**The volume per atom of NaLaZr2O6 (P4/mmm) as a function of pressure**

At which pressure does NaLaZr2O6 (P4/mmm) have a volume per atom of 13.10 Å³, within 0.03 Å³? Calculations with LDA in VASP provide the answer. Runs exist for 0, 2, 4 and 6 GPa and for no other settings, so the question has to be answered on this grid.

Our first run is at 4 GPa. It gives 13.18 Å³.

Our current result is too high. We know from physics that pressure lowers the volume per atom. This points to 6 GPa as the next setting, and the calculation gives 13.05 Å³.

The settings 4 GPa and 6 GPa are neighbours in the available range, and the target of 13.10 Å³ lies between their results, yet neither result falls within the tolerance. The closer of the two is 6 GPa, with 13.05 Å³. A straight line between the two results reaches the target at about 5.2 GPa.